The task: find the biaxial strain in the (001) plane at which Au2Pb (cubic Laves) has a density of 16.148 g/cm³, within 0.020 g/cm³. We use PBEsol in SIESTA for each run. Pick from -2, -1, 0, +1 and +2 %. Those are the only settings we can run.

Our first setting is 0 %. It gives 15.902 g/cm³.

The last value was too low. Since stretching a crystal usually lowers its density, the right move is toward -2 %. The result there is 16.139 g/cm³. That is within the tolerance, so the search stops here.